## In2SbAs (R3m): search over biaxial strain in the (0001) plane for a target mean nearest-neighbour distance

The question was at which biaxial strain in the (0001) plane the mean nearest-neighbour distance of In2SbAs (R3m) came to 2.66 Å, within 0.01 Å. This was answered by PBEsol calculations in VASP. The runs were limited to -2.4, -1.2, 0, +1.2 and +2.4 %. No other settings were possible.

First run at +2.4 %: 2.71 Å.

Result too high. Because stretching a crystal usually moves its atoms apart, the search moved to +1.2 %, which returned 2.70 Å.

A straight line through the last two runs reached the target at about −3.6 %. The nearest available setting was −2.4 %, which gave 2.66 Å.

This result was close enough to the target of 2.66 Å, within the tolerance, and the search was finished.